The aim is to find the share of Si replaced by Ge at which Si (diamond) has a volume per atom of 21.17 Å³, to within 0.10 Å³. The runs use PBEsol in GPAW. The available settings are 0, 37.5, 62.5, 75 and 100 %, and no others.

The first run, at 62.5 %, gives 21.81 Å³. The value is above the target. To see which way the setting acts, we try 75 % and get 22.19 Å³.

The last two runs, joined by a straight line, point to about 41 %. So the next run is at 37.5 %, the nearest setting available, and it gives 21.11 Å³. That is within the tolerance, so the search stops here.